This section determines which biaxial strain in the (111) plane brings the density of LuNiSb (half-Heusler) to 9.364 g/cm³ within 0.020 g/cm³, using MACE-MPA-0 in MACE. Calculations are available only at 0, +1.2, +2.4 and +3.6 %.

At 0 %, the starting point, the value is 9.641 g/cm³. It is known that stretching a crystal usually lowers its density. Given a result that is too high, the search continued with +1.2 %, which gave 9.500 g/cm³.

A straight line through the last two runs reaches the target at about +2.4 %. The nearest available setting is +2.4 %, which gives 9.358 g/cm³. This meets the target 9.364 g/cm³ within the tolerance, and no further run is needed.